Target: an ionisation energy of 4.247 eV for Ge (P6_3/mmc), within 0.020 eV. The setting to vary is the thickness of a hydrogen-capped film with (0001) faces. All runs use r2SCAN in VASP. Settings are fixed in advance. They are 6.6, 9.9, 13.2 and 16.5 Å, and runs are possible at these only.

A first calculation at 6.6 Å gives 4.592 eV.
Run one sat at the edge of the available settings. It came out too high. The remaining candidates all lie on one side. Next is 13.2 Å. Its value is 4.316 eV.
The change helped but was not enough. A run further on, at 16.5 Å, gives 4.258 eV.
This lies within the tolerance. The search took three runs.